This entry determines, by PBE+D3 calculations in SIESTA, the strain along [0001] under uniaxial stress at which LiAgCl2 (R-3m) attains a transverse strain of -0.21 % within 0.04 %. I can only run calculations at the following settings: -1, -0.5, +0.5 and +1 %.

Beginning with +1 %, I get -0.39 %. With the value too low at this point, I use the fact that a crystal that is stretched in one direction usually shrinks across it. Accordingly I run +0.5 % next, which gives -0.20 %. That meets the target: at +0.5 % the value is -0.20 %, after two runs in all.